### Data on crystals that contain oxygen: selection by density

Among 10 crystals that contain oxygen, a crystal with a density of 6.07 g/cm³, within 0.20 g/cm³, is sought. Calculations with MACE-MPA-0 in MACE 0.3.16 are carried out for one candidate after another. Known values of the mean atomic mass for the candidates are given in the following table.

| candidate | structure | mean atomic mass (u) |
|---|---|---|
| Mg2TiO4 | Imma | 23 |
| TiNbO4 | P2_1/c | 34 |
| KNa2AuO2 | Imm2 | 52 |
| Zr2HfSnO8 | I-4 | 51 |
| Ta2ZnO6 | P4_2/mnm | 58 |
| RbKSb2O6 | P4/mmm | 46 |
| Ta2Fe4O9 | P-3c1 | 49 |
| YAuO2 | P6_3/mmc | 79 |
| SrTa2PbO6 | P4/mmm | 75 |
| Hf2NbVO8 | Cmm2 | 52 |

The choice was guided by earlier results for crystals that contain oxygen, in which the density is mostly higher where the mean atomic mass is higher. For the first candidate, RbKSb2O6, a value of 5.77 g/cm³ is found. A crystal with a higher mean atomic mass is required, as the last value is too low. Zr2HfSnO8, whose mean atomic mass is 51 u, yields 7.18 g/cm³. A straight line through the last two results puts the target at a mean atomic mass of about 47 u. Of the remaining candidates, Ta2Fe4O9 comes closest (49 u), and it gives 6.82 g/cm³. The search is concluded without a match. From the results obtained and the rule used to guide the search, the wanted crystal is expected to have a mean atomic mass between 46 u and 49 u, but none of the untried candidates falls within this interval. The closest value found was that of RbKSb2O6, 5.77 g/cm³.